## Picking a crystal by elastic constant C12 from crystals that contain sulfur

Among 14 crystals that contain sulfur, I want the one whose elastic constant C12 comes to 77.62 GPa within 4.00 GPa. The elastic constant C12 is calculated with PBEsol in VASP 6.6.1, candidate by candidate.

Earlier calculations give the following volume per atom for the candidates:

```
candidate           volume per atom (Å³)
ZnHgS2 (R3m)                      22.208
Hf2SN2 (P-3m1)                    13.875
ZrS (WC type)                     17.296
CdCS3 (R-3c)                      19.588
Hg2SeS (R3m)                      27.235
ZrS2 (I-42d)                      29.132
NaCuS (P4/nmm)                    16.315
Cd2TeS (R-3m)                     23.345
Al3CuAs2S2 (P-4m2)                20.398
ScAlGa2S6 (R3)                    18.423
MgZn2TeS2 (P3m1)                  23.161
Zn3CdS4 (P3m1)                    20.545
TiS2 (I-42d)                      24.080
LaTlS2 (R-3m)                     28.014
```

I go by a trend from earlier results for crystals that contain sulfur: the ones with a larger volume per atom mostly have a lower elastic constant C12. I start with LaTlS2: 28.46 GPa. Too low, so next a crystal with a smaller volume per atom: ZnHgS2, at 22.208 Å³. It gives 47.39 GPa. Since the value is too low, I pick CdCS3, whose volume per atom is smaller at 19.588 Å³. Result: 52.67 GPa. Below target, so I go to ZrS, with a smaller volume per atom of 17.296 Å³, and get 98.01 GPa. Linear estimate: a volume per atom of about 18.327 Å³. Among the remaining crystals ScAlGa2S6 comes closest at 18.423 Å³. It gives 76.43 GPa. The search ends with ScAlGa2S6 at 76.43 GPa, in five runs.